On the biaxial strain in the (0001) plane required for a chosen density in Ti3SiC2 (P6_3/mmc)

The aim is to find the biaxial strain in the (0001) plane that brings the density of Ti3SiC2 (P6_3/mmc) to 4.43 g/cm³ with a tolerance of 0.01 g/cm³. Calculations are carried out at the PBE level in GPAW 26.7.0. Runs are available exclusively at -1.6, -0.8, 0, +0.8 and +1.6 %, and no intermediate settings were examined.

A first run is performed at 0 % and gives 4.48 g/cm³.

The result to date is too high. It is established that stretching a crystal usually lowers its density, so the search continues with +1.6 %, for which a value of 4.38 g/cm³ is obtained.

A straight line through the last two runs reaches the target at approximately +0.80 %. The nearest available setting, +0.8 %, gives 4.43 g/cm³.

The target is reproduced within the tolerance, and the search terminates at this point.